You wanted to know what thickness of a film with (001) faces brings the density of states near the Fermi level of ZrSi2 (Cmcm) to 0.52 states/eV per atom, give or take 0.01 states/eV per atom. I ran PBE calculations in VASP to find out. I should mention that I'm limited to 3.7, 5.5, 7.4 and 9.2 Å, and runs at any other setting aren't possible.

The first run, at 3.7 Å, gave 0.56 states/eV per atom. The first run used a setting at one end of the range, and its result was too high. That leaves only the settings on one side, so I tried 7.4 Å next, which gave 0.40 states/eV per atom. The results at 3.7 Å and 7.4 Å bracket the target, so I went to 5.5 Å, between them, and obtained 0.51 states/eV per atom. That falls within the tolerance, so no further runs were needed.

All the runs are set out below in chronological order.

```
thickness (Å)  DOS within 0.2 eV of the Fermi level (states/eV per atom)
3.7                                                                 0.56
7.4                                                                 0.40
5.5                                                                 0.51
```